**Finding a crystal with a given transverse speed of sound among crystals of space group I-4m2**

We searched 8 crystals of space group I-4m2 for one with a transverse speed of sound of 2.38 km/s, within 0.08 km/s. Each candidate was calculated in turn with PBEsol in the unnamed plane-wave code.

The table below lists the volume per atom of each candidate from earlier calculations.

| candidate | volume per atom (Å³) |
|---|---|
| HfTaNb2C4 | 11.3 |
| Ga2InAs3 | 24.4 |
| Ti2SiGeO8 | 10.1 |
| Ga2InN3 | 12.6 |
| NbAl2Ru | 15.0 |
| Ga2InP3 | 21.8 |
| Al2CuAsTe2 | 25.4 |
| GaIn2Bi3 | 35.8 |

For crystals of space group I-4m2, earlier results show that the transverse speed of sound is mostly lower where the volume per atom is larger. The search made use of this.

For Ga2InP3, the first candidate, the transverse speed of sound is 3.16 km/s. The result exceeds the target. Al2CuAsTe2, with its larger volume per atom of 25.4 Å³, gives 2.43 km/s. The result lies within the tolerance. This crystal is the one sought for a target of 2.38 km/s, found after two runs.